Calculations with RPBE in GPAW are used to find the thickness of a film with (110) faces at which the density of states near the Fermi level of RuSi (CsCl type) matches 0.433 states/eV per atom, with a tolerance of 0.020 states/eV per atom. The crystal structures used in these calculations had previously been relaxed with PBEsol. Runs were possible at 4.1, 6.2, 8.2 and 10.3 Å only, and the discussion below is confined to these settings.

At 4.1 Å, the initial calculation yields a value of 0.758 states/eV per atom. An extreme setting was chosen for the first run, and the result exceeds the target. Consequently the search is confined to one side of the range. The next run, at 6.2 Å, returns 0.521 states/eV per atom. Although the change went the right way, it fell short of the target, so the setting is advanced to 10.3 Å. The result there is 0.352 states/eV per atom. Since the results at 6.2 Å and 10.3 Å bracket the target, an intermediate setting, 8.2 Å, is chosen next. The result is 0.434 states/eV per atom. With this result, the target of 0.433 states/eV per atom is met within the tolerance, and the search concludes after four runs.